The band gap of InPTe2S2 (C2) is to be brought to 0.209 eV, within 0.010 eV, by adjusting the biaxial strain in the (001) plane. Each run is a PBE+D3(BJ) calculation in GPAW 26.7.0 with local orbitals. The settings open to calculation are restricted to -3, -2, -1 and 0 %.

The initial run is made at 0 % and gives 0.187 eV.

The search began at the end of the range. That first value was too low. So the remaining settings all lie on one side. Next comes −1 %, which gives 0.237 eV. The search ends without a setting within the tolerance. Neighbouring settings −1 % and 0 % give results on either side of 0.209 eV. Of these, 0 % is closer, with 0.187 eV. Interpolating linearly places the target at about −0.4 %.